### Finding a target effective electron mass among crystals that contain tellurium

The runs below search 9 crystals that contain tellurium for one whose effective electron mass is 0.325 mₑ, allowing 0.009 mₑ either way. Each run covers one candidate and uses PBEsol+D3(BJ) in GPAW 26.7.0.

Earlier calculations give the band gap for every candidate, as shown in the following table.

```
candidate           band gap (eV)
Li2Ga2TeSe3 (C2)              2.1
ZnTe (zinc blende)            1.4
Zn4TeSe2S (P3m1)              0.4
Ga2Cu2TeS3 (C2)               0.6
Li2Ga2TeS3 (C2)               2.5
Sr4Te3S (Pm-3m)               1.6
Al2Te3 (R3)                   0.6
Ga2Au2TeS3 (C2)               0.8
Sr4TeS3 (Pm-3m)               1.9
```

Within crystals that contain tellurium, previous results show a link between the two properties: a larger band gap mostly means a larger effective electron mass. The next candidate is chosen with this in mind. Ga2Au2TeS3 is calculated first, with a result of 0.205 mₑ. To bring the result up, the search picks a crystal with a larger band gap: Sr4Te3S (1.6 eV). It gives 0.327 mₑ. This is the crystal that was looked for, found after two runs.